### Finding a crystal with a given change in volume per atom among hafnium-doped crystals that contain oxygen

Which of 11 hafnium-doped crystals that contain oxygen has a change in volume per atom of 1.647 %, within 0.200 %? We calculate the change in volume per atom for one candidate at a time, with PET-OMat-S in UPET. Earlier calculations give the distance to the site's neighbours of each candidate. The table lists them.

```
candidate	crystal structure	defect	mean distance to neighbours (Å)
LaAgO2	R-3m	Hf-doped, cell of 28 atoms	2.127
La2TiZnO6	R-3	Hf-doped, cell of 30 atoms	2.098
ScAlO3	Pnma	Hf-doped, cell of 40 atoms	2.248
BiFeO3	R3c	Hf-doped, cell of 30 atoms	2.128
TiO2	P4_2/mnm	Hf-doped, cell of 24 atoms	2.072
NaLiNb2O6	R3	Hf-doped, cell of 40 atoms	2.034
ZrTiO4	I-4m2	Hf-doped, cell of 30 atoms	2.072
ScTaO4	Pc	Hf-doped, cell of 24 atoms	2.149
TiVO3	R3c	Hf-doped, cell of 40 atoms	2.100
Y2TaNbO8	C2	Hf-doped, cell of 24 atoms	2.235
ZrSiO4	I4_1/a	Hf-doped, cell of 24 atoms	2.208
```

Earlier results for hafnium-doped crystals that contain oxygen show that those with a larger distance to the site's neighbours mostly have a smaller change in volume per atom. We use this to guide the choice. The first candidate is Hf-doped LaAgO2. Its change in volume per atom comes out as -4.231 %. We need a higher value, so we move to a smaller distance to the site's neighbours. Hf-doped TiO2 has 2.072 Å and gives 3.015 %. Above the target. Next comes Hf-doped TiVO3, with a larger distance to the site's neighbours of 2.100 Å. It gives 1.507 %. This crystal meets the target. No further calculation is needed.